How the biaxial strain in the (001) plane sets the density of HfTi3Si4 (P2_1/m)

Calculations with PBE, run in VASP, are used to find the biaxial strain in the (001) plane that brings the density of HfTi3Si4 (P2_1/m) to 5.571 g/cm³, allowing 0.020 g/cm³ either way. Any answer has to come from a short list, since runs are available at -1.5, 0, +1.5 and +3 % and nowhere in between.

The opening run is made at 0 % and returns 5.811 g/cm³. At this point the value is too high. It is well established that stretching a crystal usually lowers its density, so +3 % is the sensible next step. It gives 5.566 g/cm³.

That is within the tolerance, so the search stops here. Between the runs, an interpolation puts exactly 5.571 g/cm³ at about +2.94 %.